Using CP2K with rev-vdW-DF2, we determine the biaxial strain in the (001) plane at which the volume per atom of ZrTi3NbN5 (I4mm) comes to 10.63 Å³, allowing a tolerance of 0.03 Å³. Runs are limited to -1.2, 0, +1.2 and +2.4 %, and no intermediate settings are available.

The first run, at -1.2 %, gives 10.23 Å³. Physically, stretching a crystal usually gives it more volume. As the value so far is too low, the next run was made with +1.2 %, which yields 10.62 Å³. This agrees with the target of 10.63 Å³ within the tolerance, and the search ends after two runs.